Question: at which share of Cd replaced by Mg does the mean nearest-neighbour distance of CdS (zinc blende) reach 2.476 Å, within 0.004 Å? Calculations with CHGNet 0.3.0 in the chgnet package are used to answer it. Only the following settings can be checked: 0, 16.7, 66.7, 83.3 and 100 %.

First, at 100 %: 2.465 Å. Too low at the extreme setting means every candidate left lies on one side of it. The next run uses 66.7 % and returns 2.484 Å. On a linear estimate the target lies at about 81 %. Running at the nearest available setting, 83.3 %, yields 2.474 Å. This lies within tolerance of the target of 2.476 Å, and the search ends after three runs.